**Density of states near the Fermi level of WSi2 (I4/mmm) as a function of thickness of a film with (001) faces**

The question here is at which thickness of a film with (001) faces the density of states near the Fermi level of WSi2 (I4/mmm) comes within 0.030 states/eV per atom of 0.256 states/eV per atom. I answered it with r2SCAN calculations in GPAW. I had relaxed the crystal structures with PBE before these calculations. The answer has to come from runs at 3.9, 7.9, 11.8 and 15.7 Å, as I cannot run at any other setting.

My first run was at 3.9 Å, and the result is 0.963 states/eV per atom. At the extreme setting used first, the result was too high. I therefore turned to the remaining side and ran 7.9 Å, which gives 0.487 states/eV per atom.

Not yet far enough, though in the right direction. At 11.8 Å the result is 0.372 states/eV per atom. The change went the right way but fell short. Going further, to 15.7 Å, gives 0.272 states/eV per atom. With this result the search is finished, after four runs in total.